Search for a chosen density of states near the Fermi level among crystals that contain potassium

A density of states near the Fermi level of 0.449 states/eV per atom, within 0.009 states/eV per atom, is sought among 8 crystals that contain potassium. Candidates are calculated one after another with SCAN in VASP. The following table shows the volume per atom for each candidate, taken from earlier calculations.

| candidate | structure | volume per atom (Å³) |
|---|---|---|
| KCu4S3 | P4/mmm | 17.1 |
| KCu4O3 | P4/mmm | 13.3 |
| K3Sr | Cu3Au type | 69.7 |
| KLaTa2O6 | Fm-3m | 12.9 |
| KGaHg2 | F-43m | 25.8 |
| KNbSe3 | cubic perovskite | 26.3 |
| KNbS3 | cubic perovskite | 22.8 |
| KFe2As2 | I4/mmm | 19.2 |

The search was guided by earlier results for crystals that contain potassium. In these, the density of states near the Fermi level is mostly higher where the volume per atom is larger.

1. First, KGaHg2 is tried. It gives a density of states near the Fermi level of 0.437 states/eV per atom.
2. The result is below the target. So the next candidate has a larger volume per atom: KNbSe3, at 26.3 Å³. It gives 0.449 states/eV per atom.

This crystal is the one sought. The search needed two runs in total.